This entry finds the biaxial strain in the (110) plane at which the mean nearest-neighbour distance of Al5As2P3 (I-4m2) reaches 2.386 Å, within 0.001 Å. Calculations with GFN1-xTB in tblite 0.8.0 supply each value. Runs are possible at -2.25, -1.5, -0.75 and 0 % only.

Starting at 0 %, the calculation gives 2.397 Å. The value so far is too high. Since stretching a crystal usually moves its atoms apart, the search moves to -0.75 %, which gives 2.392 Å.

A linear estimate from the last two runs puts the target near -1.65 %. The run at -1.5 %, the closest setting available, gives 2.386 Å. The value falls within the tolerance of the target, which ends the search.